Selecting from films with (010) faces that contain arsenic by surface energy

Which of 9 films with (010) faces that contain arsenic has a surface energy of 0.59 J/m², within 0.01 J/m²? The surface energy is calculated with r2SCAN in VASP, one candidate at a time.

Earlier calculations supply the following values of mean nearest-neighbour distance:

```
candidate        crystal structure    film  mean nearest-neighbour distance (Å)
Ga2InAsP2(010)                  Cm   6.0 Å                                 2.39
Al3Sb2As(010)                 Imm2  12.7 Å                                 2.53
In3SbAsP(010)                   Cm   8.7 Å                                 2.60
Al4SbAs3(010)                   Cm  10.3 Å                                 2.46
AlGa3As3P(010)                  Cm   6.0 Å                                 2.39
TaNbAsP(010)                    Cm   5.1 Å                                 2.48
RuAs4(010)                  P2_1/c   5.1 Å                                 2.42
GaIn2SbAs2(010)               Imm2  19.3 Å                                 2.56
Ga3Sb2As(010)                 Imm2   6.3 Å                                 2.54
```

The choice is guided by earlier results for films with (010) faces that contain arsenic: where the mean nearest-neighbour distance is larger, values of surface energy are mostly lower.

1. For In3SbAsP(010), the first candidate, the surface energy is 0.52 J/m².
2. That is too low, so a crystal with a smaller mean nearest-neighbour distance comes next: Ga3Sb2As(010), with 2.54 Å. It gives 0.62 J/m².
3. A straight line through the last two results puts the target at a mean nearest-neighbour distance of about 2.56 Å. Of the crystals left, GaIn2SbAs2(010) comes nearest (2.56 Å), and it gives 0.59 J/m².

This crystal is the one looked for, found after three runs.